The task was to find the strain along [001] under uniaxial stress at which the uniaxial stress of Ga3As2P (Cm) reached -1.87 GPa, within 0.20 GPa. This was determined with SevenNet-l3i5 calculations in SevenNet. Runs were restricted to -2.4, -1.2, +1.2 and +2.4 %.

A first calculation at +2.4 % returned 1.88 GPa. The last result was too high. The next setting, -1.2 %, was chosen on the side indicated by the fact that more stretching needs more tensile stress. It gave -0.90 GPa.

A straight-line estimate through the last two results gave roughly -2.5 %. Rounded to the nearest available setting, -2.4 %, this yielded -1.77 GPa. This satisfied the target value, -1.87 GPa, within the tolerance. The search was stopped after three runs.